A crystal with a given net spin moment per atom among crystals of three elements

Goal: a net spin moment per atom of 1.21 μB ± 0.05 μB among 14 crystals of three elements. Candidates are calculated one by one (WC, Quantum ESPRESSO 7.5). All structures had been relaxed with r2SCAN first.

From earlier calculations, the candidates have the following densities of states near the Fermi level.

```
candidate                  DOS within 0.2 eV of the Fermi level (states/eV per atom)
Y2NiO4 (I4/mmm)                                                                  0.2
FeNiPt2 (P4/mmm)                                                                 0.8
BaFeO3 (cubic perovskite)                                                        0.2
Fe2CoSn (F-43m)                                                                  0.7
Fe4Co5Ni (P4/mmm)                                                                0.9
Cu2SiO4 (I-42m)                                                                  0.4
ZnFeCo2 (Heusler)                                                                0.8
HfTiCl6 (Fm-3m)                                                                  0.6
HfTiF6 (Fm-3m)                                                                   0.7
Fe2PtSn (F-43m)                                                                  0.5
SrRuO3 (cubic perovskite)                                                        0.4
InFeCo2 (Heusler)                                                                0.4
HfTiBr6 (Fm-3m)                                                                  0.6
FeCo2Pb (Heusler)                                                                1.3
```

Guide: for crystals of three elements, earlier results show a larger net spin moment per atom mostly where the density of states near the Fermi level is higher.

The first candidate is HfTiBr6, with a net spin moment per atom of 0.25 μB. Too low. Next is Fe4Co5Ni, whose density of states near the Fermi level is higher (0.9 states/eV per atom). Result: 2.04 μB. Too high, hence HfTiF6, with density of states near the Fermi level 0.7 states/eV per atom, which is lower. It gives 0.25 μB. Too low, hence FeNiPt2, with density of states near the Fermi level 0.8 states/eV per atom, which is higher. It gives 1.20 μB. This is the crystal sought. The search took four runs.